Tuning the density of MoSe2 (P6_3/mmc) by biaxial strain in the (0001) plane

At which biaxial strain in the (0001) plane does the density of MoSe2 (P6_3/mmc) reach 6.957 g/cm³, within 0.030 g/cm³? I answer this question with calculations using PBE+D3(BJ) in VASP. The available data are limited to the settings -3, -1.5, 0, +1.5 and +3 %.

I started the search at 0 %, where the value comes out as 7.120 g/cm³. The search has so far produced a value that is too high. As stretching a crystal usually lowers its density, the setting to try next is +3 %. Its result is 6.791 g/cm³. Drawing a straight line through the two most recent points, I expect the target at about +1.5 %. The nearest setting I can use is +1.5 %, giving 6.953 g/cm³. The result falls within the tolerance, and three runs were enough to reach it.